### Determination of the strain along [001] under uniaxial stress at which VCu3S4 (P-43m) attains a target minimum direct gap

The question addressed was at which strain along [001] under uniaxial stress the minimum direct gap of VCu3S4 (P-43m) attains 1.337 eV, within 0.009 eV. It was answered by LDA (VWN) calculations performed with FLEUR MaX-R8.1. Structural relaxation had been performed with PBEsol before the calculations reported here. Runs are available at 0, +1.2, +2.4 and +3.6 % only.

The first run, at +3.6 %, gave 1.212 eV.

A value below the target was obtained in the first run, which used a setting at one end of the range. The search is therefore continued on the one remaining side, with +1.2 %. The result is 1.336 eV. The target of 1.337 eV is thus met within the tolerance, and the search is ended after two runs.